The electron affinity of films with (010) faces: a screening for a target value

We seek a crystal with an electron affinity of 1.40 eV, within 0.20 eV, among 12 films with (010) faces. Each candidate is calculated in turn with PBE, using GPAW 26.7.0.

Earlier calculations give the band gap of each candidate. The values are listed below.

```
candidate         crystal structure                    film  band gap (eV)
ZrGeO4(010)                    Cmmm                  13.5 Å            1.2
Cs2BrCl(010)                   C2/m                  12.8 Å            3.8
Al3AsP2(010)                   Imm2                  11.7 Å            1.1
CsPbBr3(010)                   Pnma                   4.7 Å            3.7
Al2GaAs3(010)                  Imm2                   6.1 Å            0.3
Zr2HfO6(010)                      –  8 Å, Hf at the surface            2.0
Zn3CdHg2Se6(010)                 Cm                  19.0 Å            0.7
Cd4Se3S(010)                     Cm                  10.8 Å            1.4
TiSiO4(010)                    Cmmm                   9.6 Å            0.6
SiGeO4(010)                  P2_1/c                   6.6 Å            2.9
YAl3N4(010)                      Cm                   6.6 Å            2.0
CaV2O6(010)                    C2/m                   3.7 Å            2.6
```

Among films with (010) faces, a larger band gap mostly goes with a smaller value of the electron affinity, according to earlier results. The search uses this relation.

Al2GaAs3(010) is calculated first. The result is 4.83 eV. This result is too high. A crystal with a larger band gap is taken next. This is SiGeO4(010), with a band gap of 2.9 eV, and it gives 5.59 eV. The rule of thumb fails for SiGeO4(010), whose result lies further from the target. Other factors besides the band gap must play a role. The search proceeds. Since the result is too high, a candidate with a larger band gap is chosen. Cs2BrCl(010) has a band gap of 3.8 eV and gives 1.45 eV. This crystal meets the target of 1.40 eV within the tolerance. Three runs were needed in total.